A crystal with a given band gap among crystals that contain oxygen

Goal: a band gap of 2.2 eV ± 0.2 eV among 12 crystals that contain oxygen. Candidates are calculated one by one (revPBE+D3(BJ), CP2K).

Known volumes per atom of the candidates, from earlier calculations:

```
candidate	structure	volume per atom (Å³)
AlGaO3	R3c	9.17
SrPbO2	Pma2	17.91
Ca4BiSbO	I4mm	25.33
Ca5ZnO6	P2/m	13.16
MgZn4O5	R3m	12.15
CuSnO2	P4mm	14.76
Sr3PbO	Pm-3m	27.26
MgGeO3	R-3	9.97
CO2	I-42d	7.77
SiGeSn2O8	P2/m	10.55
Ga2O3	R-3c	9.98
LuAl2GaO6	R3	10.01
```

For crystals that contain oxygen, earlier results link a larger volume per atom mostly to a smaller band gap. The next candidate is picked accordingly. Start with CuSnO2: 0.0 eV. The result is too low. CO2, with the smaller volume per atom of 7.77 Å³, follows and gives 7.8 eV. By a straight line through the last two results, the target lies at a volume per atom of about 12.79 Å³, so Ca5ZnO6 (13.16 Å³) is next: 3.4 eV. No remaining candidate lies in the required volume per atom window of 13.16 Å³ to 14.76 Å³, which follows from the results and the rule that guided the search. The search therefore stops here, after three runs. Closest was Ca5ZnO6, at 3.4 eV.